Screening crystals of two elements for minimum direct gap

Among 10 crystals of two elements, one with a minimum direct gap of 1.091 eV, to within 0.200 eV, is sought. Each candidate is calculated in turn with MS2 in GPAW 26.7.0. Structures used here come from an earlier relaxation with LDA. The candidates and their known mean atomic masses are:

| candidate | mean atomic mass (u) |
|---|---|
| HfS2 (P4_2/nmc) | 80.87 |
| Si3Sn (P3m1) | 50.74 |
| AlSb (wurtzite) | 74.37 |
| AlN (wurtzite) | 20.49 |
| AlAs (wurtzite) | 50.95 |
| Ta2O5 (I4/mmm) | 63.13 |
| Ta2O5 (C2/m) | 63.13 |
| SrF2 (fluorite) | 41.87 |
| AlP (wurtzite) | 28.98 |
| CdSe (wurtzite) | 95.69 |

Among crystals of two elements, a higher mean atomic mass has mostly gone with a smaller minimum direct gap in earlier results. The search uses this to pick the next candidate.

1. For AlN, the first candidate, the minimum direct gap comes out as 4.732 eV.
2. The result exceeds the target. Ta2O5 (I4/mmm), whose mean atomic mass is higher at 63.13 u, follows and gives 1.914 eV.
3. The last two results, joined by a straight line, point to a mean atomic mass of about 75.58 u. AlSb, at 74.37 u, is the closest left and gives 1.548 eV.
4. A straight line through the last two results puts the target at a mean atomic mass of about 88.40 u. CdSe comes nearest among those left, at 95.69 u, and gives 1.061 eV.

The search ends with this crystal, which meets the target of 1.091 eV after four runs.